A screen of crystals that contain gallium for a chosen band gap

To find a crystal with a band gap of 2.02 eV (tolerance 0.10 eV) among 9 crystals that contain gallium, we calculated candidates individually with PBE0 in PySCF. Each structure had been relaxed with PBE before the present calculations.

Each candidate's mean atomic mass, known in advance, appears in the table below.

| candidate | structure | mean atomic mass (u) |
|---|---|---|
| GaAlP2 | P3m1 | 39.7 |
| GaAlAs2 | P3m1 | 61.6 |
| GaN | wurtzite | 41.9 |
| Al3GaSb3P | Amm2 | 68.4 |
| GaAlSb2 | P3m1 | 85.1 |
| ScGaN2 | P3m1 | 35.7 |
| GaAlN2 | P3m1 | 31.2 |
| GaB3P4 | P-43m | 28.3 |
| GaAlP2 | P-4m2 | 39.7 |

In earlier results for crystals that contain gallium, those with a higher mean atomic mass were mostly found to have a smaller band gap, and the candidates were selected accordingly.

For GaN, the first candidate, the calculated band gap is 3.53 eV.

Being too high, the value calls for a higher mean atomic mass. For Al3GaSb3P, with 68.4 u, the result is 1.49 eV.

From the last two results, a straight line meets the target at a mean atomic mass of roughly 61.5 u. Among those left, GaAlAs2 is nearest with 61.6 u, and its result is 1.97 eV.

The target is reached for GaAlAs2, at 1.97 eV, after three runs in total.